Calculations in VASP with PBEsol give the formation energy of one candidate at a time. The search covers 13 crystals of space group Cm that contain nitrogen. The target is −1.6386 eV/atom, within 0.0500 eV/atom.

The volume per atom of every candidate is known from earlier calculations. Here they are.

```
candidate	volume per atom (Å³)
AlGa4InN6	11.84
Sc4AlGa3In2N10	10.64
Ga4In2Sb3N3	19.73
AlSbN2	15.00
GaB5As3N3	10.52
Cs4N3Cl3	35.83
ZrGePb2N4	16.22
Y3Sc2Ga3N8	12.49
Ta3Nb3CN5	10.51
YInN2	13.43
Hf2Nb3CN4	11.00
Zr2Ti3MoN6	10.27
Sc2AlGa3P3N3	15.92
```

The choice is guided by earlier results. In crystals of space group Cm that contain nitrogen, a larger volume per atom mostly comes with a higher formation energy.

1. Candidate one is AlGa4InN6. Its calculated formation energy is −0.6371 eV/atom.
2. Too high. We move to a smaller volume per atom and pick Ta3Nb3CN5 (10.51 Å³). The result is −1.2162 eV/atom.
3. That is too high. So a crystal with a smaller volume per atom comes next: Zr2Ti3MoN6, whose volume per atom is 10.27 Å³. It gives −1.6655 eV/atom.

It meets the tolerance. This crystal is the answer, found after three runs.